V3Ga (Pm-3n): adjusting share of V replaced by Nb to reach a chosen lattice parameter a

Task for V3Ga (Pm-3n): tune the share of V replaced by Nb until the lattice parameter a hits 4.7910 Å, within 0.0200 Å. All runs use SevenNet-0 in SevenNet. The setup allows runs at 0, 16.7, 50 and 100 % and at no other settings.

First run at 16.7 %: 4.8686 Å. Above target, direction unknown. Second run at 50 %: 5.0037 Å.

Wrong direction. The next run at 0 %, on the opposite side, gives 4.7884 Å. The result falls within the tolerance, and the search ends.